# The entropy at 298 K of crystals of three elements: a targeted search

This protocol describes a search through 9 crystals of three elements for an entropy at 298 K of 44.8 J/(K·mol of atoms), within 1.0 J/(K·mol of atoms). The candidates are calculated one by one with UPET at the PET-OMAD-S level. The following table gives the known mean atomic mass of the candidates.

```
candidate              mean atomic mass (u)
Lu3TiH8 (Pm-3m)                          48
SrAl2H2 (P-3m1)                          29
CuPN2 (I-42d)                            31
MgNiBi (half-Heusler)                    97
BaPdAs (P-6m2)                          106
ZrTi2B6 (R-3m)                           28
GaAgO2 (P6_3/mmc)                        52
PbBrF (P4/nmm)                          102
Ta2PbO6 (P-31m)                          74
```

For crystals of three elements, earlier results indicate that the entropy at 298 K is mostly higher when the mean atomic mass is higher. The next candidate is chosen with this in mind. We start with Ta2PbO6 and obtain an entropy at 298 K of 25.0 J/(K·mol of atoms). Too low. The next candidate should have a higher mean atomic mass, so we take BaPdAs, whose mean atomic mass is 106 u. Result: 45.0 J/(K·mol of atoms). That meets the target of 44.8 J/(K·mol of atoms), so the search stops with this crystal.